**Searching crystals of space group Pmm2 for a target Debye temperature**

Goal: find, among 15 crystals of space group Pmm2, a crystal whose Debye temperature is 245 K within 20 K. Calculations use SevenNet-0 in SevenNet 0.13.0, one candidate at a time.

Known mean nearest-neighbour distances of the candidates, taken from earlier calculations:

| candidate | mean nearest-neighbour distance (Å) |
|---|---|
| AlGaBiSb | 2.7209 |
| BaSrHfTiO6 | 2.1321 |
| CaTi2PbO6 | 1.9731 |
| Ti2TaNbN4 | 2.1550 |
| ZrTiW2Si4 | 2.5856 |
| MnCoNiPt | 2.4314 |
| ZrMoN2 | 2.2279 |
| TiMoN2 | 2.1509 |
| CoNi2PdSi8 | 2.3403 |
| BaCaHf2O6 | 2.1721 |
| Al5BAs6 | 2.3529 |
| HfMoN2 | 2.2143 |
| MnCoNiPd | 2.4821 |
| Fe2Ni2AuPt3 | 2.5904 |
| In2CuAg4Pd | 2.8547 |

Within crystals of space group Pmm2, earlier results mostly pair a larger mean nearest-neighbour distance with a lower Debye temperature. The selection follows this.

1. First candidate: TiMoN2, with a Debye temperature of 637 K.
2. Above target, so the next pick is AlGaBiSb, whose mean nearest-neighbour distance, 2.7209 Å, is larger. Result: 164 K.
3. A linear estimate from the last two results places the target near a mean nearest-neighbour distance of 2.6233 Å. The closest remaining candidate is Fe2Ni2AuPt3 (2.5904 Å), which gives 258 K.

That meets the target: Fe2Ni2AuPt3 comes out at 258 K. Total: three runs.